The pressure is varied until the lattice parameter c of Ba2CuTeSe6 (I4/m), calculated with PET-OMat-S in UPET, lies within 0.01 Å of 12.62 Å. Calculations are available only at 0, 0.5, 1 and 1.5 GPa.

The first result, at 0 GPa, is 12.71 Å.

The value so far is too high. Since pressure usually shortens the lattice parameters, the next setting is 1 GPa, which gives 12.53 Å.

By a straight line through the last two points the target lies at about 0.50 GPa. The run at 0.5 GPa, nearest to it, gives 12.62 Å.

This meets the target of 12.62 Å within the tolerance after three runs.